Which of 10 crystals of four elements has a minimum direct gap of 1.66 eV, within 0.10 eV? The minimum direct gap is calculated for one candidate at a time, with PW91 in VASP. The structures used here were relaxed with PBE before these calculations were made.

The following table lists the candidates with their mean atomic mass, known beforehand.

```
candidate           mean atomic mass (u)
Zr2HfGeO8 (Amm2)                      47
LaTi2TaO8 (I-4m2)                     45
SnPb4Te2Se3 (Cm)                     144
MgZnCd2O4 (P3m1)                      47
KNbCu2Se4 (Ama2)                      72
LuYSc2O6 (P4/mmm)                     45
LuYGa2O6 (P4/mmm)                     50
Zr2HfSiO8 (Amm2)                      43
SrCaZr2O6 (P4/mmm)                    41
ZrHfTi2O8 (Pm)                        41
```

For crystals of four elements, earlier results link the mean atomic mass and the minimum direct gap. A higher mean atomic mass mostly means a smaller minimum direct gap. The choice of candidates follows this rule. For ZrHfTi2O8, the first candidate, the calculated minimum direct gap is 3.36 eV. This is too high, so the next candidate has a higher mean atomic mass: KNbCu2Se4, with 72 u. It gives 1.45 eV. Too low. A crystal with a lower mean atomic mass is next. LuYGa2O6 has 50 u and gives 3.01 eV. The search ends without a match. From the results so far and the search rule, the wanted crystal should have a mean atomic mass between 50 u and 72 u. No untried candidate lies in that range. The closest result was that of KNbCu2Se4, at 1.45 eV.